This section reports on a search for the biaxial strain in the (0001) plane at which TiSiC2 (R3m) attains a band gap of 1.196 eV, with a tolerance of 0.005 eV. All runs use PBEsol in VASP 6.6.1. Runs are possible at -2, -1, 0, +1 and +2 % and at no other settings.

The initial run was made at 0 % and produced 1.221 eV. As the value is too high and the direction of the dependence is not yet known, a second run followed at −2 %, with the result 1.165 eV. A linear estimate from the last two results places the target at about −0.9 %. The run was made at −1 %, the closest setting available, and yielded 1.194 eV. The result is within the tolerance, so no further runs are required.